I looked for the strain along [001] under uniaxial stress at which Ta3Nb3AsP5 (Cm) has a volume per atom of 15.700 Å³, within 0.009 Å³. The runs used PBEsol in VASP. Keep in mind that the settings are limited to -3.6, -2.4, -1.2 and 0 %.

I started at 0 %. That gave 15.764 Å³.

The value is too high. From physics, stretching a crystal usually gives it more volume. So the next run uses -1.2 %. The result is 15.701 Å³. This lies within the tolerance of the target. The search took two runs.